Picking out one of the crystals that contain gallium with a given formation energy

Among 15 crystals that contain gallium, which one has a formation energy of -0.54 eV/atom, within 0.05 eV/atom? We calculate the formation energy one candidate at a time with LDA in CP2K 2026.2. Earlier calculations provide the mean nearest-neighbour distance for all of the candidates, collected in this table:

| candidate | structure | mean nearest-neighbour distance (Å) |
|---|---|---|
| Ga8Te3Se3S2 | P3m1 | 2.45 |
| GaIn3Sb2AsP | Pm | 2.54 |
| Ga5In3As8 | Amm2 | 2.47 |
| Al6GaBP8 | P1 | 2.22 |
| Ga2SeS | Cm | 2.35 |
| Ga5SbAs2P2 | Imm2 | 2.42 |
| Ga2CdSnO6 | P-6m2 | 2.00 |
| GaAlP2 | Pmn2_1 | 2.34 |
| GaAlSb2 | R-3m | 2.82 |
| AlGa2SbAs2 | Imm2 | 2.48 |
| GaInSb2 | P3m1 | 2.69 |
| MgTi2Ga | I-4m2 | 2.75 |
| AlGa2Cu3O6 | C2/m | 1.87 |
| AlGaIn2Sb4 | R3m | 2.68 |
| Ga4As3P | Pc | 2.39 |

We lean on earlier results for crystals that contain gallium here, which show that those with a larger mean nearest-neighbour distance mostly also have a higher formation energy.

First up is Ga5SbAs2P2, which gives -0.30 eV/atom.

We're above the target, so we pick GaAlP2, whose mean nearest-neighbour distance of 2.34 Å is smaller. That gives -0.53 eV/atom.

That settles it: this crystal is the one we were looking for.